Which of these 11 crystals that contain indium has a band gap of 2.09 eV, within 0.20 eV? We find out by running evGW0@r2SCAN in VASP 6.6.1 on one candidate at a time. Before these calculations, we relax the crystal structures with a different method, r2SCAN.

The table gives the mean atomic mass of each candidate, which we know from the start:

\begin{tabular}{lrr}
\hline
candidate & structure & mean atomic mass (u) \\
\hline
In2TeSe & Fmmm & 109.1 \\
ZrInAu & half-Heusler & 134.3 \\
InCuSeS & Cc & 72.3 \\
In3AsP2 & I-4m2 & 80.2 \\
LiInO2 & I4\_1/amd & 38.4 \\
InGaZnO4 & R3m & 44.8 \\
TaInO4 & P2/c & 60.0 \\
LiInS2 & I-42d & 46.5 \\
TaNbIn2O8 & P2 & 52.6 \\
Ga2InAg3S6 & C2/m & 64.2 \\
InCuSi2O6 & R3 & 33.1 \\
\hline
\end{tabular}

Here the mean atomic mass helps us. For crystals that contain indium, earlier results show that a higher mean atomic mass mostly means a smaller band gap, so we pick candidates accordingly.

The first candidate is InCuSi2O6, which gives 2.34 eV. Too high. We move to a higher mean atomic mass and take LiInO2, whose mean atomic mass is 38.4 u. It gives 3.67 eV. The rule of thumb fails for LiInO2, whose result moves away from the target. We note that mean atomic mass isn't all that counts and keep going. Since we're above the target, we try Ga2InAg3S6, with its higher mean atomic mass of 64.2 u. It gives 2.04 eV. Here we find it: this is the crystal we are after.